The aim is to identify, from 13 crystals that contain tantalum, a crystal whose mean nearest-neighbour distance equals 2.6177 Å with a tolerance of 0.0200 Å. Candidates are calculated one after another with PET-MAD-S 1.6 in UPET.

Known values of the mean atomic mass for all candidates are summarised as follows.

| candidate | structure | mean atomic mass (u) |
|---|---|---|
| Ta2Mo | Fmmm | 152.6 |
| Y3TaO7 | C222_1 | 50.9 |
| HfTaC2 | Pm | 95.9 |
| TiTaNb2N4 | R3m | 58.8 |
| Ta2Al3C4 | P6_3/mmc | 54.5 |
| HfTa3N4 | C2/m | 97.2 |
| Li2TaNbN2Cl2 | P3m1 | 48.3 |
| TaNbCN | Imm2 | 75.0 |
| TaReMo2P4 | Pmm2 | 85.4 |
| TaAl2 | P6_422 | 78.3 |
| HfTa2N3 | P-3m1 | 97.1 |
| TaNbAs2 | Pc | 105.9 |
| TaNbAsP | Pc | 94.9 |

For crystals that contain tantalum, earlier data suggest that the mean nearest-neighbour distance is mostly larger where the mean atomic mass is higher, which is used to direct the search.

The initial calculation, for TiTaNb2N4, returns a mean nearest-neighbour distance of 2.1519 Å. With the value too low, a higher mean atomic mass is sought, and TaNbAs2 (105.9 u) is selected. It returns 2.6170 Å. The target is reproduced within the tolerance, and this crystal is accordingly selected.